# Finding the pressure that gives TaNbO4 (Cmmm) a chosen density

At what pressure does the density of TaNbO4 (Cmmm) reach 7.86 g/cm³, within 0.02 g/cm³? Calculations with PBE in SIESTA 5.4.2 answer this. Only 0, 2.5, 5 and 10 GPa are open to calculation.

A first calculation at 0 GPa gives 7.79 g/cm³.

Current value: too low. Because pressure raises the density, we move to 5 GPa. Result: 7.95 g/cm³.

A linear estimate from the last two points gives about 2.2 GPa. We run the closest available setting, 2.5 GPa, and get 7.87 g/cm³.

That is within the tolerance, so no further run is needed. Total: three runs.